# Target formation energy search in crystals that contain zinc

Using Quantum ESPRESSO 7.5 with LDA, candidates from 11 crystals that contain zinc are calculated one by one until one has a formation energy of −2.0840 eV/atom within 0.0800 eV/atom.

Earlier calculations give the volume per atom of each candidate:

```
candidate          volume per atom (Å³)
ZnSe (wurtzite)                   21.57
ZnCd2Te3 (I-4m2)                  30.89
RbZn2Al2 (I4/mmm)                 21.60
ZnSiAsP (R3m)                     19.72
ZnHgS2 (R3m)                      21.43
MgZn2O3 (C2/m)                     9.26
MgZnO2 (R-3m)                      9.19
ZnCdHgTe3 (P3m1)                  31.19
ZnGa2Se4 (I-4)                    22.60
ZnCd2Te2S (Imm2)                  27.76
ZnHgTeSe (R3m)                    27.41
```

For crystals that contain zinc, a larger volume per atom has mostly gone with a higher formation energy in earlier results. The choice is guided by that. Starting with ZnSiAsP gives −0.1768 eV/atom. That is too high, so a crystal with a smaller volume per atom is next: MgZnO2, whose volume per atom is 9.19 Å³. It gives −2.3324 eV/atom. Drawing a straight line through the last two points suggests a volume per atom of roughly 10.40 Å³, so MgZn2O3 (9.26 Å³) is next. It gives −2.0859 eV/atom. That matches the target of −2.0840 eV/atom, so this is the crystal the search was looking for. Total: three runs.